Target: a minimum direct gap of 1.279 eV, within 0.100 eV, for one of 13 crystals with the rock-salt structure. Calculations are done one at a time with LAK in VASP. The crystal structures were relaxed beforehand with PBE. Known mean atomic masses of the candidates:

| candidate | mean atomic mass (u) |
|---|---|
| KBr | 59.5 |
| SrO | 51.8 |
| MgSe | 51.6 |
| PbSe | 143.1 |
| MgO | 20.2 |
| InN | 64.4 |
| TlCl | 119.9 |
| KI | 83.0 |
| SrTe | 107.6 |
| AgF | 63.4 |
| CdO | 64.2 |
| ScN | 29.5 |
| PbS | 119.6 |

Choice of candidate uses a trend from earlier results: among crystals with the rock-salt structure, those with a higher mean atomic mass mostly have a smaller minimum direct gap.

First candidate: AgF, with a minimum direct gap of 1.573 eV.

The result is above target. Next comes InN, whose mean atomic mass is higher at 64.4 u, and it gives 1.278 eV.

It meets the target of 1.279 eV. This is the crystal sought.